The task is to find which of 11 crystals of space group R3 comes to a density of 7.099 g/cm³, allowing 0.200 g/cm³. The candidates are calculated with MACE-MPA-0 in MACE, one at a time.

The table below lists the known mean atomic mass for each of the candidates.

| candidate | mean atomic mass (u) |
|---|---|
| Co3PdSi4 | 49.4 |
| Ca2TiGeO6 | 29.7 |
| MgZnSn2O6 | 42.3 |
| NaNb2AgO6 | 41.3 |
| Zr3Hf3C2N2 | 86.1 |
| Al3Pd3PtGe | 83.5 |
| Ta2PbO6 | 73.9 |
| Sc2TiBiO6 | 44.3 |
| AlIn3O6 | 46.7 |
| Li2TaAsO6 | 36.6 |
| Cd3Se2S | 87.9 |

The choice of candidates was guided by a trend seen in earlier results for crystals of space group R3: those with a higher mean atomic mass mostly have a higher density. The first candidate is Ca2TiGeO6, and its density comes out as 4.026 g/cm³. This is too low, so the next candidate has a higher mean atomic mass: Ta2PbO6, with 73.9 u. It gives 8.740 g/cm³. This is too high, so the next candidate has a lower mean atomic mass: Co3PdSi4, with 49.4 u. It gives 7.120 g/cm³. Since this lies within the tolerance, this crystal is the one being searched for.